## In8Te6SeS (Cmm2): finding the pressure that gives the wanted volume per atom

At what pressure does the volume per atom of In8Te6SeS (Cmm2) reach 30.9 Å³, within 0.2 Å³? We answer this with PBE calculations in VASP. Only a fixed set of settings can be run: 0, 1, 2 and 3 GPa.

At 0 GPa, the first run gives 32.6 Å³. The last value was too high. Since pressure lowers the volume per atom, the right move is toward 1 GPa. The result there is 31.0 Å³. This is close enough to the target of 30.9 Å³, and we stop after two runs.